### Among crystals that contain barium, a crystal with the wanted bulk modulus

The question for this entry: which of 11 crystals that contain barium has a bulk modulus of 69.89 GPa, within 5.00 GPa? We calculate the bulk modulus with MACE-MPA-0 in MACE, one candidate at a time.

Before starting, it helps to have the mean nearest-neighbour distance of each candidate at hand. These values come from earlier calculations:

| candidate | mean nearest-neighbour distance (Å) |
|---|---|
| Ba3GeSe4 (Pm-3m) | 3.25 |
| Ba3Zr2HfO9 (P-3m1) | 2.29 |
| BaZrAl4Si4 (P2/m) | 2.57 |
| BaSrZrGeO6 (F-43m) | 2.14 |
| Ba4TiNbSn2O12 (I4/mmm) | 2.22 |
| Ba2LaVCu2O8 (P4/mmm) | 2.11 |
| BaZn2AsP (P3m1) | 2.66 |
| BaSrTiRuO6 (P4/nmm) | 2.15 |
| BaCd3Te4 (Pm-3m) | 3.22 |
| BaGaBO4 (Pnma) | 1.70 |
| Ba2TiRuO6 (P4/mmm) | 2.18 |

Earlier results for crystals that contain barium show that those with a larger mean nearest-neighbour distance mostly have a lower bulk modulus. We use this to guide the choice among the candidates.

For BaCd3Te4, the first candidate, the bulk modulus is 34.92 GPa.

Since we fell short, we look for a smaller mean nearest-neighbour distance. BaZn2AsP, at 2.66 Å, gives 58.10 GPa.

Fitting a straight line to the last two results gives an estimated mean nearest-neighbour distance of 2.38 Å. Ba3Zr2HfO9, at 2.29 Å, is the best match left. It yields 152.58 GPa.

The linear estimate says a mean nearest-neighbour distance of about 2.61 Å. We pick BaZrAl4Si4, whose mean nearest-neighbour distance of 2.57 Å is the closest available, and obtain 70.53 GPa.

That is within the tolerance, so this is the crystal we were looking for.